A search was made for the pressure at which the lattice parameter c of La2AlRuO6 (P4/mmm) equals 7.599 Å to within 0.007 Å, using PBEsol as implemented in Quantum ESPRESSO 7.5. Only the settings 0, 3, 6, 9 and 12 GPa can be examined, as the runs are restricted to these values.

The first calculation, at 0 GPa, gives 7.700 Å. Because pressure usually shortens the lattice parameters, a result that is too high points to the side of the range where 6 GPa lies, and the run at that setting gave 7.629 Å. The straight line connecting the two latest results crosses the target at about 8.5 GPa, and the nearest available choice, 9 GPa, gives 7.596 Å. This lies within the tolerance, and the search ended there.